Shear strain between [010] and [001] and the band gap of Si5Ge (Pm)

At which shear strain between [010] and [001] does the band gap of Si5Ge (Pm) come to 0.404 eV, within a tolerance of 0.010 eV? This is established through calculations with PBE using CP2K. The crystal structures used in these calculations had previously been relaxed with PBEsol. For this purpose, computations are limited to the values 0, +1.2, +2.4 and +3.6 %.

At +1.2 %, the first run produces a value of 0.565 eV.
The value exceeds the target, but one run gives no indication of the direction to take. A second run at +2.4 % gives 0.494 eV.
A straight line through the last two runs reaches the target at about +3.9 %. The nearest available setting is +3.6 %, which gives 0.406 eV.
This value lies within the tolerance, and the search concludes.